Which of 10 crystals of space group Pmn2_1 has a band gap on the k-point mesh of 1.32 eV, within 0.06 eV? The band gap on the k-point mesh is calculated for one candidate at a time. The calculations use r2SCAN in VASP 6.6.1. The geometries were not relaxed in this step. They had been relaxed with PBE+U before. Gaps under 0.1 eV are given as zero.

The mean atomic mass is already available for all candidates. The table gives it.

```
candidate	mean atomic mass (u)
CaPrV2O6	37.9
LiYCr2O6	29.6
Mg2VMn2O8	26.0
MnAg2SiO4	45.3
Na5NiO4	23.8
MnB4O7	17.5
YV2AgO6	39.5
Mg2MnCr2O8	25.8
Li2CrSiO5	19.3
Na4LiCoO4	22.2
```

Earlier results cover crystals of space group Pmn2_1. In them, the band gap on the k-point mesh is mostly smaller where the mean atomic mass is higher. This helps decide which candidate to try.

The first calculation is for LiYCr2O6. It gives a band gap on the k-point mesh of 0.13 eV. Too low. The next candidate needs a lower mean atomic mass. That is Li2CrSiO5, at 19.3 u. Its result is 0.62 eV. The result is below the target. A crystal with a lower mean atomic mass is needed. MnB4O7 has a mean atomic mass of 17.5 u, and it gives 3.98 eV. In all, three runs were made. None of them gave the wanted crystal. By the rule that guided the search, its mean atomic mass should be between 17.5 u and 19.3 u. No untried candidate has a mean atomic mass in that range. The closest value, 0.62 eV, was found for Li2CrSiO5.